The question for Zn4TeSe2S (P-42m) is which share of Zn replaced by Cd puts its density at 5.51 g/cm³, allowing 0.02 g/cm³ either way. We find out with PET-OMAD-S calculations in UPET. The settings available for the runs were 0, 25, 50, 75 and 100 %, and no others.

The search begins at 0 %, with a result of 5.25 g/cm³. With the first run at an extreme setting and its value too low, every remaining setting lies on one side of it. Of these, we take 25 % next, and it gives 5.36 g/cm³.

A straight line through the last two runs reaches the target at about 59 %. The nearest available setting is 50 %, which gives 5.45 g/cm³. A linear estimate from the last two runs puts the target near 67 %, so we run at 75 %, the closest setting available, and get 5.51 g/cm³. With this result inside the tolerance, we can stop the search.